## The minimum direct gap of crystals with the wurtzite structure: a search for a target value

Our question: which of 13 crystals with the wurtzite structure has a minimum direct gap of 0.89 eV, within 0.20 eV? We calculate the minimum direct gap for one candidate at a time, with r2SCAN in the unnamed plane-wave code.

From earlier calculations, we have the following values of volume per atom.

```json
[
  {"candidate": "AlP", "volume per atom (Å³)": 20.563},
  {"candidate": "CdSe", "volume per atom (Å³)": 28.872},
  {"candidate": "SiGe", "volume per atom (Å³)": 21.300},
  {"candidate": "MgO", "volume per atom (Å³)": 11.785},
  {"candidate": "SiC", "volume per atom (Å³)": 10.337},
  {"candidate": "ZnO", "volume per atom (Å³)": 11.809},
  {"candidate": "BSb", "volume per atom (Å³)": 18.029},
  {"candidate": "AcN", "volume per atom (Å³)": 24.955},
  {"candidate": "BN", "volume per atom (Å³)": 5.896},
  {"candidate": "CdO", "volume per atom (Å³)": 16.247},
  {"candidate": "AgBr", "volume per atom (Å³)": 30.456},
  {"candidate": "AlN", "volume per atom (Å³)": 10.404},
  {"candidate": "GaN", "volume per atom (Å³)": 11.370}
]
```

We can use a trend seen in crystals with the wurtzite structure. Those with a larger volume per atom mostly have a smaller minimum direct gap. Our first calculation is for MgO. It gives 4.22 eV. Too high, so the next pick has a larger volume per atom. That is SiGe, at 21.300 Å³, and it comes out at 0.79 eV. That is our crystal. In total we made two runs.